This entry determines the strain along [100] under uniaxial stress at which the minimum direct gap of La2ScAlO6 (I4/m) reaches 3.457 eV, within 0.006 eV, using PBEsol calculations in VASP. Of all possible settings, only -1, 0, +1 and +2 % are covered by calculations.

At +2 %, the starting point, the result is 3.539 eV. Too high a value at the very first setting, which lies at one end of the range, leaves settings on one side only. Of these, 0 % is tried next and gives 3.454 eV. With that, the result lies within the tolerance, and the search stops after two runs. An exact value of 3.457 eV corresponds, by interpolation, to about +0.07 %.